We want the strain along [001] under uniaxial stress at which the static permittivity of Mg2C (antifluorite) comes to 16.4, give or take 0.1. Calculations with PBEsol in Quantum ESPRESSO 7.5 should tell us. The choice is restricted to the settings we can actually run, which are -3.6, -2.4, -1.2 and 0 %.

At -3.6 %, the first result is 15.8. The starting run used an end-of-range setting, and the result undershot. Only one side is left to try, so -1.2 % comes next, with a result of 16.5. Good enough: it is inside the tolerance band around 16.4, so no further runs are needed.